**Finding a crystal with a chosen bulk modulus among crystals that contain gallium**

Which of these 10 crystals that contain gallium has a bulk modulus of 192.5 GPa, within 7.0 GPa? I calculate the bulk modulus one candidate at a time, with PBEsol in VASP 6.6.1. Earlier calculations give the formation energy of each candidate:

```
candidate              formation energy (eV/atom)
Al3GaSb2As2 (R3m)                           -0.21
Ga2InN3 (P3m1)                              -0.35
TaGaRu2 (Heusler)                           -0.56
ScAl2GaN4 (R-3m)                            -1.21
Ga3BAs4 (P-43m)                             -0.13
GaB3Sb4 (Amm2)                               0.39
TaGaPt (half-Heusler)                       -0.58
AlGa2N3 (Immm)                              -0.57
GaAs (zinc blende)                          -0.32
Al3Ga3Sb2As3P (Cm)                          -0.29
```

Earlier results for crystals that contain gallium show that those with a higher formation energy mostly have a lower bulk modulus. I use this to choose candidates. Al3Ga3Sb2As3P comes first. It gives 66.5 GPa. Below target. The next choice is TaGaPt, with a lower formation energy of -0.58 eV/atom, giving 195.1 GPa. So this is the one, and I stop here.